We want to find, among 12 crystals of three elements, one with an effective hole mass of 0.250 mₑ, give or take 0.060 mₑ. Candidates are calculated one after another with r2SCAN+D4 in VASP 6.6.1.

Earlier calculations give the following minimum direct gaps for the candidates.

```
candidate         minimum direct gap (eV)
Al2Ga3N5 (R3m)                      2.849
CdHgS2 (P-4m2)                      0.629
InBiSe3 (R3m)                       1.135
Al2Ga3As5 (R3m)                     1.401
InBiS3 (R3m)                        1.542
B2SbP (R3m)                         1.736
AgNO2 (Imm2)                        1.739
SbSeI (Pnma)                        1.712
InBiTe3 (R3m)                       1.123
MgZn3O4 (Pmc2_1)                    1.792
LiBiO3 (R-3)                        1.891
GaB7N8 (Imm2)                       2.207
```

For crystals of three elements, previous results suggest that the effective hole mass is usually larger when the minimum direct gap is larger. This steers the search.

For AgNO2, the first candidate, the calculated effective hole mass is 1.623 mₑ.

The result is too high. Choosing a smaller minimum direct gap, we take CdHgS2, whose minimum direct gap is 0.629 eV, and get 0.198 mₑ.

This crystal is the one sought, which ends the search after two runs.